**Control of lattice parameter c in W2SeS3 (P3m1) by pressure**

The aim is to find the pressure at which W2SeS3 (P3m1) has a lattice parameter c of 11.939 Å, within 0.020 Å. The lattice parameter c is calculated with PBE+D3(BJ) in GPAW 26.7.0. The available settings are limited to 0, 1.5, 3 and 4.5 GPa.

The first run, at 0 GPa, gives 12.284 Å. The value so far is too high. Since pressure usually shortens the lattice parameters, the next setting is 1.5 GPa, which gives 12.077 Å. A straight line through the last two runs reaches the target at about 2.5 GPa. The nearest available setting is 3 GPa, which gives 11.926 Å. The target value 11.939 Å is reached within the tolerance, which ends the search.